# Selecting from crystals that contain niobium by effective hole mass

Target effective hole mass 0.48 mₑ, tolerance 0.07 mₑ, among 10 crystals that contain niobium. Calculations one candidate at a time, r2SCAN in VASP 6.6.1. Minimum direct gap of each candidate, from earlier calculations:

```
candidate      structure  minimum direct gap (eV)
NbCu3Se4           P-43m                     1.97
Nb2PbO6               R3                     3.01
Y2TaNbO8              P2                     4.27
TiNbSbO6             P-1                     2.57
NbAlPb2O6           Amm2                     1.85
LuNbSiGeO8         I-4m2                     3.48
Nb2Pb3O8              C2                     3.90
NbRhGe      half-Heusler                     1.29
RbNbN2              R-3m                     1.55
Nb2PbO6            P-31m                     2.80
```

The choice of candidate relies on earlier results for crystals that contain niobium, in which a larger minimum direct gap mostly came with a larger effective hole mass. The first candidate, NbCu3Se4, gives 0.65 mₑ. Since the value is above the target, NbAlPb2O6 follows, with its smaller minimum direct gap of 1.85 eV. It gives 0.51 mₑ. This crystal is the one sought. Search complete.